Finding the biaxial strain in the (100) plane at which Ni3Sn3Sb (Cm) reaches a chosen mean nearest-neighbour distance

The aim is a mean nearest-neighbour distance of 2.6255 Å for Ni3Sn3Sb (Cm), within 0.0010 Å, by changing the biaxial strain in the (100) plane. Each setting was calculated with PBE, using VASP. Keep in mind that we can only run the calculations at 0, +0.5, +1 and +1.5 %, so the answer has to be one of those settings.

At +0.5 %, the starting point, the result is 2.6183 Å. The current result is too low, and stretching a crystal usually moves its atoms apart. Putting those two together, the next setting to try was +1.5 %. It gave 2.6326 Å. Drawing a straight line through the last two results puts the target at roughly +1.00 %. The closest setting I could use is +1 %, and it gives 2.6255 Å. This result is within the tolerance, which ends the search.